For WMoSeS3 (P3m1), the biaxial strain in the (0001) plane is sought at which the band gap equals 1.095 eV within a tolerance of 0.020 eV. The band gap is calculated with GFN1-xTB using tblite. Calculations are available only at -1, 0, +1 and +2 %.

Initially, a run is made at 0 %. It returns 1.294 eV.

The value is higher than the target. To establish which way to proceed, a second calculation is performed at +1 %, which yields 1.103 eV. The target of 1.095 eV is thus reached at +1 %, where the calculation gives 1.103 eV.